This search uses r2SCAN in the unnamed code to find out at which strain along [0001] under uniaxial stress the volume per atom of Th2Sn3Bi3 (R-3m) comes to 28.756 Å³, within 0.030 Å³. For this, the options are -3, -1.5, 0, +1.5 and +3 %, with nothing outside that list.

Run one is at 0 % and comes out at 28.613 Å³. So far the result is too low, and stretching a crystal usually gives it more volume. That points to +1.5 %, and the run there gives 28.761 Å³. This is close enough to 28.756 Å³, and the search ends. By interpolation, the setting for exactly 28.756 Å³ would be about +1.45 %.